A transverse speed of sound of 2.5 km/s, within 0.1 km/s, is sought among 11 crystals that contain indium, calculating the candidates one by one with PET-OMAD-S in UPET.

The mean nearest-neighbour distance of each candidate, known from earlier calculations, is listed below.

| candidate | structure | mean nearest-neighbour distance (Å) |
|---|---|---|
| Ga3In2As4P | R3m | 2.46 |
| Y3Al3In2N8 | Cm | 2.17 |
| In2CuAgSe4 | I-4 | 2.48 |
| GaInBiAs | Pmm2 | 2.61 |
| InBSbAs | R3m | 2.27 |
| AlGa4In3Sb8 | Pm | 2.68 |
| GaIn3Sb3As | Amm2 | 2.69 |
| YSc6InN8 | C2/m | 2.23 |
| Sc3GaInN5 | Imm2 | 2.18 |
| In6Te7 | P2_1/m | 2.93 |
| ScAl2InN4 | R3m | 2.13 |

Among crystals that contain indium, a larger mean nearest-neighbour distance has mostly come with a lower transverse speed of sound in earlier results, which guides the selection. The first candidate is AlGa4In3Sb8, with a transverse speed of sound of 2.0 km/s. The result is too low, which points to a smaller mean nearest-neighbour distance. The next candidate is therefore GaInBiAs, with a mean nearest-neighbour distance of 2.61 Å, and it gives 1.7 km/s. The rule of thumb fails for GaInBiAs, whose result moved away from the target, so more than the mean nearest-neighbour distance is at work. The search goes on. Since the result is too low, Ga3In2As4P is taken next, with its smaller mean nearest-neighbour distance of 2.46 Å. It gives 2.4 km/s. This crystal matches the target, and the search ends here.